We look for the share of P replaced by Sb that gives InP (zinc blende) a mean nearest-neighbour distance of 2.669 Å, to within 0.010 Å. Each run is an LDA calculation in SIESTA. We may pick from 0, 25, 50, 75 and 100 %. No other setting can be run.

At 25 %, the first run gives 2.582 Å.

The result is too low. One run says nothing about direction. So 0 % is tried. The result is 2.534 Å.

A straight line through the last two runs reaches the target near 70 %. The closest available setting is 75 %. It gives 2.666 Å.

The result matches 2.669 Å within the tolerance. We stop here.